Which of the crystals of space group R3m has the maximum zone-centre phonon frequency without LO shift we want

Among 8 crystals of space group R3m, I searched for one with a maximum zone-centre phonon frequency without LO shift of 447.30 cm⁻¹, within 20.00 cm⁻¹. The calculations used revPBE+D3(BJ) in VASP 6.6.1, one candidate per run.

The candidates and their known mean atomic mass:

| candidate | mean atomic mass (u) |
|---|---|
| Al2TeSe | 65 |
| MgSnN2 | 43 |
| ZnHgTeS | 106 |
| In2TeSe | 109 |
| NaAlSeS | 40 |
| AlAgSeS | 61 |
| ZnCdTeSe | 96 |
| AlCuSeS | 50 |

The choice was guided by earlier results for crystals of space group R3m. In those, a higher mean atomic mass mostly came with a lower maximum zone-centre phonon frequency without LO shift.

I started with MgSnN2, which gives 661.88 cm⁻¹. Too high, so I picked Al2TeSe, whose mean atomic mass is higher at 65 u. Its result is 456.93 cm⁻¹. That matches the target of 447.30 cm⁻¹. The search ends with this crystal, after two runs.